Here the question is which crystal among 8 films that contain sulfur reaches an ionisation energy of 8.479 eV, within 0.090 eV. We calculate the ionisation energy candidate by candidate with HSE06@PBE in GPAW 26.7.0. Before these calculations, all structures were relaxed with a different method, r2SCAN.

The following table shows the band gap for each candidate, as obtained in earlier calculations.

<table>
<tr><th>candidate</th><th>crystal structure</th><th>film</th><th>band gap (eV)</th></tr>
<tr><td>Mg3Se2S(10-10)</td><td>P-3m1</td><td>9.8 Å</td><td>1.618</td></tr>
<tr><td>AgGaS2(110)</td><td>I-42d</td><td>8.2 Å</td><td>2.873</td></tr>
<tr><td>Ba2MgSO6(110)</td><td>Fm-3m</td><td>5.5 Å</td><td>3.147</td></tr>
<tr><td>MgCdS2(11-20)</td><td>R3m</td><td>4.1 Å</td><td>3.783</td></tr>
<tr><td>ZnCdSeS(010)</td><td>Pmc2_1</td><td>21.1 Å</td><td>2.136</td></tr>
<tr><td>Cd3Se2S(100)</td><td>I-4m2</td><td>6.5 Å</td><td>2.312</td></tr>
<tr><td>CaSO4(100)</td><td>Cmcm</td><td>3.5 Å</td><td>6.827</td></tr>
<tr><td>PbS(001)</td><td>rock salt</td><td>5.9 Å</td><td>2.300</td></tr>
</table>

Since earlier results for films that contain sulfur show that those with a larger band gap mostly have a higher ionisation energy, we let the band gap guide our choice.

We start with Mg3Se2S(10-10), whose ionisation energy comes out as 4.982 eV. The result lies below the target. Following the rule of thumb, we pick a crystal whose band gap is larger, namely CaSO4(100) (6.827 eV), and obtain 8.434 eV. That makes this crystal the one sought, and no further candidates need to be checked.